The question here is which biaxial strain in the (0001) plane brings the maximum zone-centre phonon frequency without LO shift of InAs (wurtzite) to 215 cm⁻¹, with a tolerance of 1 cm⁻¹. The runs were done with PBE in GPAW 26.7.0. Only the settings -4.5, -3, -1.5 and 0 % are available for runs.

We start at -4.5 % and obtain 221 cm⁻¹. An extreme setting was used first, and the result was too high. The remaining candidates all lie on one side of it. Next is -1.5 %, with a result of 210 cm⁻¹. A straight line through the two latest results hits the target at about -2.9 %. The closest setting is -3 %, with a result of 216 cm⁻¹. That is close enough to the target of 215 cm⁻¹, and the search stops.

All of the runs mentioned so far are collected below in the order they were made.

\begin{tabular}{lr}
\hline
strain (\%) & max. phonon at Γ, no LO shift (cm⁻¹) \\
\hline
-4.5 & 221 \\
-1.5 & 210 \\
-3 & 216 \\
\hline
\end{tabular}